**Choice of biaxial strain in the (0001) plane to reach a specified band gap for GaAlN2 (R3m)**

Using VASP 6.6.1 with r2SCAN, a series of runs is made to locate the biaxial strain in the (0001) plane at which the band gap of GaAlN2 (R3m) matches 3.140 eV to within 0.010 eV. Only the settings -1.6, -0.8, 0, +0.8 and +1.6 % are available for these runs.

A first calculation at 0 % returns 3.202 eV. The value is too high. With only one point there is no indication of direction, so a second run follows at +0.8 %, giving 3.134 eV. The target is reached to within tolerance, and the search ends.